The goal is a band gap of 1.60 eV for GaInP2 (P-4m2), within 0.01 eV. We look for the biaxial strain in the (001) plane that gives it. The runs use GLLB-SC in GPAW 26.7.0. The geometries were fixed in advance. They had been relaxed with PBE. The catch is that runs exist for -2, -1, 0, +1 and +2 % and for nothing in between.

At 0 %, the first run gives 1.55 eV. That is too low. One run does not tell us which way to go, so we try +2 %. It gives 1.43 eV. Use the last two points for a linear estimate. That gives about -0.8 %. The available setting nearest to it is -1 %, with 1.61 eV. That is close enough to the target. The search took three runs.